Setting pressure so that Ca2ZnN2 (I4/mmm) has the wanted c-axis lattice thermal conductivity at 300 K

PET-OMAD-S calculations in UPET are used to find the pressure at which Ca2ZnN2 (I4/mmm) has a c-axis lattice thermal conductivity at 300 K of 12.22 W/(m K), to within 0.30 W/(m K). The available settings are 0, 4, 8 and 16 GPa, and no runs can be made at other values.

At 0 GPa the calculation gives 10.09 W/(m K). First run at an extreme setting: the value is too low. All remaining settings lie on one side of it. Next is 8 GPa, with a result of 14.25 W/(m K). The last two points put the target near 4.1 GPa on a straight line. Run at 4 GPa, the nearest available, gives 12.32 W/(m K). That is near enough to 12.22 W/(m K), so the search ends after three runs.